Biaxial strain in the plane normal to [001] and the volume per atom of AlSb (zinc blende): locating a target value

We want the volume per atom of AlSb (zinc blende) to be 27.78 Å³, within 0.10 Å³. The question is which biaxial strain in the plane normal to [001] gives this. Calculations with PBEsol in the unnamed plane-wave code answer it. The allowed settings are -4.27, -2.16, -1.51, 0, +2.75 and +3.38 %. We cannot run a calculation at any other setting.

At 0 %, the first calculation gives 29.18 Å³. The value so far is too high. We know that stretching a crystal usually gives it more volume. So the next setting is -2.16 %, on the side this points to. It gives 28.52 Å³. A linear estimate from the last two runs gives about -4.58 %. The nearest available setting is -4.27 %. There we get 27.84 Å³. This is within the tolerance, so the search ends.